Using SevenNet 0.13.0 with SevenNet-l3i5, I went through 12 crystals that contain bismuth one at a time to find one with a formation energy of -0.58 eV/atom, within 0.09 eV/atom. The table lists the mean nearest-neighbour distance of each candidate, known from previous calculations.

```
candidate,mean nearest-neighbour distance (Å)
YbPdBi (half-Heusler),2.933
LuGa2BiO6 (P-3m1),2.019
MgBi2 (P6/mmm),3.281
YBiTeSe (R3m),3.016
Ba2NbBiO6 (P4/mmm),2.283
LiBiO2 (R-3m),2.390
BaCd2BiSb (P3m1),3.088
Ga2BiSe4 (P4/nnc),2.532
BiSbN2Cl2 (Cmmm),2.315
ScAlBi2O6 (C2/m),2.000
GaBiO3 (C2/m),2.051
TaBiO4 (Cmmm),2.056
```

Guide for the choice: in earlier results for crystals that contain bismuth, those with a larger mean nearest-neighbour distance mostly also have a higher formation energy.

ScAlBi2O6 goes first and comes out at -2.09 eV/atom.

That's too low, so next is a crystal with a larger mean nearest-neighbour distance: YbPdBi, at 2.933 Å. It gives -0.80 eV/atom.

The last two results, joined by a straight line, point to a mean nearest-neighbour distance of about 3.092 Å. Among the candidates left, BaCd2BiSb is nearest, with 3.088 Å, and gives -0.50 eV/atom.

That matches the target of -0.58 eV/atom, and the search is done after three runs.